The density of Zn2Cd2SeS3 (P3m1) should reach 4.971 g/cm³, within 0.009 g/cm³. The share of Se replaced by Te needed for this is found by PBEsol calculations in VASP 6.6.1. The available settings are limited to 0, 33.3, 66.7 and 100 %.

The first run, at 100 %, gives 4.987 g/cm³. With the value of the first run too high at the extreme setting, the search can proceed in one direction only. It continues with 33.3 %, giving 4.894 g/cm³. The target lies between the results at 33.3 % and 100 %, so 66.7 % is tried next. It gives 4.943 g/cm³. The target of 4.971 g/cm³ lies between the results for 66.7 % and 100 %, which are neighbouring settings, yet neither result is within tolerance. The search ends without a match. The nearest result, 4.987 g/cm³, comes from 100 %. Linear interpolation places the target at about 88 %.